## Finding the biaxial strain in the (001) plane that gives TiTaSi4 (P2_1/m) a chosen density

The aim here is a density of 6.647 g/cm³ for TiTaSi4 (P2_1/m), to within 0.008 g/cm³, by adjusting the biaxial strain in the (001) plane. Each trial is a calculation with PET-OMAD-S in UPET. Only the following settings can be computed: -1, -0.5, 0, +0.5 and +1 %.

The first run, at 0 %, gives 6.631 g/cm³.

The value so far is too low. Since stretching a crystal usually lowers its density, the next setting to try is -0.5 %, on the side this points to. It gives 6.669 g/cm³.

The search ends without a match. Between -0.5 % and 0 %, which sit next to each other among the available settings, the result passes through 6.647 g/cm³, but neither run lands close enough. Of the two, 0 % comes nearest, at 6.631 g/cm³. Interpolating in a straight line suggests the target would be reached at about -0.21 %.